# ZrNbN2 (P4/mmm): Fermi velocity against shear strain between [110] and [001]

Task: find the shear strain between [110] and [001] at which the Fermi velocity of ZrNbN2 (P4/mmm) reaches 8.228 ×10⁵ m/s, within 0.006 ×10⁵ m/s. Calculations with WC in FLEUR. Geometry from a prior relaxation with r2SCAN. Runs are available only at 0, +1.12, +2.25 and +3.38 %.

At +1.12 %: 8.269 ×10⁵ m/s. Value too high. Probe at +2.25 % to find the direction: 8.228 ×10⁵ m/s. That meets the tolerance. No further runs needed.